The aim is to identify, from 11 crystals of space group Cm, a crystal whose Young's modulus equals 41.08 GPa with a tolerance of 3.00 GPa. Candidates are calculated one after another with MACE-MPA-0+D3(BJ) in MACE 0.3.16. The table below gives the formation energy of each candidate, taken from previous calculations.

<table>
<tr><th>candidate</th><th>formation energy (eV/atom)</th></tr>
<tr><td>Ga8Se7S</td><td>-0.616</td></tr>
<tr><td>Sc2TaNbO8</td><td>-3.280</td></tr>
<tr><td>Cd6Te5Se</td><td>-0.389</td></tr>
<tr><td>HfPtSnS6</td><td>-0.863</td></tr>
<tr><td>Ga6AsP5</td><td>-0.399</td></tr>
<tr><td>Hf3Se2S4</td><td>-1.596</td></tr>
<tr><td>La4C4SO3</td><td>-1.741</td></tr>
<tr><td>GaIn3Te2SeS</td><td>-0.405</td></tr>
<tr><td>Ga5InTe5Se</td><td>-0.341</td></tr>
<tr><td>Ga3In3TeSe5</td><td>-0.503</td></tr>
<tr><td>AlGa2InS6</td><td>-0.831</td></tr>
</table>

Earlier results for crystals of space group Cm indicate that those with a higher formation energy mostly have a lower Young's modulus, and this trend guides the choice of candidates.

The initial calculation, for Cd6Te5Se, returns a Young's modulus of 29.56 GPa. With the value too low, a lower formation energy is sought, and AlGa2InS6 (-0.831 eV/atom) is selected. It returns 82.51 GPa. A straight line through the last two results places the target at a formation energy of about -0.485 eV/atom. Of the remaining candidates, Ga3In3TeSe5 (-0.503 eV/atom) comes closest and gives 42.91 GPa. As this matches the target within the tolerance, the crystal sought has been found and the search terminates.